### Finding a crystal with a chosen minimum direct gap among crystals that contain oxygen

There are 12 crystals that contain oxygen to choose from. We want one whose minimum direct gap is 4.131 eV, within 0.100 eV, and we calculate one candidate at a time with PBE0 in VASP 6.6.1. Before these calculations, each structure had been relaxed with r2SCAN. The mean atomic mass of every candidate is known beforehand and is shown below.

```
candidate	structure	mean atomic mass (u)
ScGe3H3O6	R3m	27.84
Lu4Ti3O12	R-3	54.50
La4NiO8	Cmmm	57.10
SiCO4	P321	17.35
V2Zn3O8	Cmce	32.77
Sc2O3	Pbcn	27.58
Ba3HfTiO7	I4mm	62.53
ZrHf2TiO8	P-42m	52.01
CdPbO3	R-3	73.52
VAg3O4	C2/c	54.82
ZrHfTi2O8	Cm	41.12
Mg3ZnO4	P-43m	25.29
```

We can make use of earlier results for crystals that contain oxygen. In those, the mean atomic mass and the minimum direct gap mostly move in opposite directions, so a higher mean atomic mass points to a smaller minimum direct gap.

Our first calculation is for ZrHfTi2O8. The minimum direct gap is 5.322 eV. We are above the target, so the next crystal should have a higher mean atomic mass. ZrHf2TiO8 fits, with 52.01 u, and gives 5.847 eV. With ZrHf2TiO8 we moved away from the target, not toward it. The mean atomic mass is a guide, not a rule, so the search continues. We are above the target, so the next crystal should have a higher mean atomic mass. CdPbO3 fits, with 73.52 u, and gives 1.808 eV. Following the straight line through the last two results leads to a mean atomic mass near 61.15 u. The best match left is Ba3HfTiO7, at 62.53 u. Its value is 4.114 eV. The result lies within the tolerance, so we have found the crystal we wanted after four runs.